# Screening crystals of space group Pnnm for a target minimum optical phonon frequency

Question: which of 11 crystals of space group Pnnm has a minimum optical phonon frequency of 43.9 cm⁻¹, within 6.0 cm⁻¹? The minimum optical phonon frequency is calculated for one candidate at a time with PBEsol in GPAW 26.7.0. Known values of the mean nearest-neighbour distance, from earlier calculations, are as follows.

\begin{tabular}{lr}
\hline
candidate & mean nearest-neighbour distance (Å) \\
\hline
RuP2 & 2.27 \\
OsSe2 & 2.44 \\
InS & 2.51 \\
SrCl2 & 2.87 \\
SiC & 1.74 \\
InSe & 2.64 \\
FeP2 & 2.22 \\
SnC & 1.86 \\
GeC & 1.77 \\
LiAgS2 & 2.44 \\
FeTe2 & 2.51 \\
\hline
\end{tabular}

Guided by earlier results for crystals of space group Pnnm, where a larger mean nearest-neighbour distance mostly came with a lower minimum optical phonon frequency, the search picks candidates accordingly. OsSe2 was calculated first and gives 109.5 cm⁻¹. Too high. Moving to a larger mean nearest-neighbour distance, the next candidate is InSe (2.64 Å), which gives 36.2 cm⁻¹. Since the result falls short, InS is chosen for its smaller mean nearest-neighbour distance of 2.51 Å. Result: 41.0 cm⁻¹. Since this crystal fits, the search stops after three runs.